This search covers 8 crystals that contain molybdenum, and the aim is an entropy at 298 K of 21.14 J/(K·mol of atoms) within 0.50 J/(K·mol of atoms). Candidates are calculated one by one with PET-OMAD-S in UPET. The table below lists the mean nearest-neighbour distance for each candidate, taken from earlier calculations.

| candidate | structure | mean nearest-neighbour distance (Å) |
|---|---|---|
| WMo3 | P4/mmm | 2.71 |
| Sr2WMoO8 | I-4 | 1.91 |
| NbWMo2 | Cmmm | 2.71 |
| MoP | WC type | 2.44 |
| TaW2Mo | F-43m | 2.75 |
| TiMo | CsCl type | 2.71 |
| TaMoC2 | P-3m1 | 2.21 |
| TiMo | Cmmm | 2.65 |

Earlier results for crystals that contain molybdenum show that those with a larger mean nearest-neighbour distance mostly have a higher entropy at 298 K, and this guides the choice.

First in line is TiMo (Cmmm), whose entropy at 298 K is 30.27 J/(K·mol of atoms). The value lies above the target, so the search turns to a smaller mean nearest-neighbour distance and takes TaMoC2, at 2.21 Å. This gives 18.48 J/(K·mol of atoms). With the result too low, MoP is chosen for its larger mean nearest-neighbour distance of 2.44 Å. It yields 21.00 J/(K·mol of atoms). With this result, the crystal sought has been found.